The aim is to find the thickness of a film with (110) faces at which the mean nearest-neighbour distance of LaAu (CsCl type) reaches 3.091 Å, within 0.005 Å. This is determined from PBEsol calculations in Quantum ESPRESSO 7.5. Results can be obtained for 5.3, 10.5, 15.8 and 21 Å, and for no setting in between or beyond.

The search begins at 10.5 Å, which gives 3.057 Å.

The result lies below the target. With only one run the trend is unknown, so 21 Å is tried next and gives 3.093 Å. The result lies close enough to the target of 3.091 Å, so no further run is needed.